Here the candidates are 8 films that contain arsenic, and the target is an ionisation energy of 5.53 eV within 0.02 eV. We compute it with LDA in CP2K 2026.2 for one crystal at a time. The crystal structures had been relaxed with PBE before these calculations.

The band gap of every candidate is already known from previous calculations. The values are collected here:

```
candidate,crystal structure,film,band gap (eV)
Al2AsP(100),P-4m2,17.9 Å,1.0
Al2GaIn2As5(11-20),R3m,6.3 Å,0.4
Al2GaAs2N(100),Imm2,7.6 Å,1.3
BAs(110),zinc blende,15.3 Å,0.4
AlIn2AsP2(11-20),P3m1,8.3 Å,1.3
AlGa5As6(010),Cm,18.3 Å,0.7
AlGaIn3As3N2(010),Cm,7.8 Å,0.7
AlBSbAs(11-20),R3m,7.8 Å,0.3
```

Previous results for films that contain arsenic indicate that the ionisation energy is mostly higher when the band gap is larger. That helps us choose among the candidates.

Our first candidate, Al2GaIn2As5(11-20), gives 5.23 eV. With the value too low, the next choice is Al2AsP(100), which has a larger band gap of 1.0 eV and gives 5.53 eV. The search ends here, since this is the crystal we wanted.